## Which pressure puts the volume per atom of Ge2Pb5C3 (P3m1) where we want it

At what pressure does Ge2Pb5C3 (P3m1) reach a volume per atom of 23.24 Å³, to within 0.04 Å³? Calculations with PET-MAD-S 1.6 in UPET can settle this. The choice is limited to 0, 0.5, 1 and 1.5 GPa, so any answer has to be one of those.

The first run, at 0 GPa, gives 23.87 Å³. The value so far is too high. Since pressure lowers the volume per atom, the next setting to try is 0.5 GPa, and that gives 23.49 Å³. The linear estimate through the last two runs is about 0.83 GPa. Running the nearest setting, 1 GPa, gives 23.23 Å³. That meets the target within the tolerance, and the search ends here.